**Picking a crystal by formation energy among crystals of space group Cmmm**

The question is which of 13 crystals of space group Cmmm has a formation energy of −3.0445 eV/atom, within 0.1000 eV/atom. I calculated the formation energy with r2SCAN in GPAW, one candidate at a time. Here is the mean nearest-neighbour distance for each candidate, taken from earlier calculations:

```
candidate,mean nearest-neighbour distance (Å)
Ta2CuO6,1.9484
CaZnO2,2.0386
Ta3Ga,2.7795
Ta2O5,1.9330
InFe5,2.5160
CaCu2Pt3,2.6476
Ta3WSe8,2.5194
TiNbGe2,2.6112
AgRe,2.6902
Ta3V,2.7127
Ta3NbC4,2.2256
TaWO4,1.9880
Zr3HfC2N2,2.3047
```

The earlier results for crystals of space group Cmmm point to a trend: a larger mean nearest-neighbour distance mostly goes along with a higher formation energy. That's what guides the choice here.

I started with TiNbGe2, which gives −0.3681 eV/atom. Since the result is above the target, I picked a crystal with a smaller mean nearest-neighbour distance, Ta2CuO6 with 1.9484 Å, and got −2.4872 eV/atom. That's too high, so next is a crystal with a smaller mean nearest-neighbour distance: Ta2O5, at 1.9330 Å. It gives −3.0653 eV/atom. This one meets the target of −3.0445 eV/atom, so the search ends here after three runs.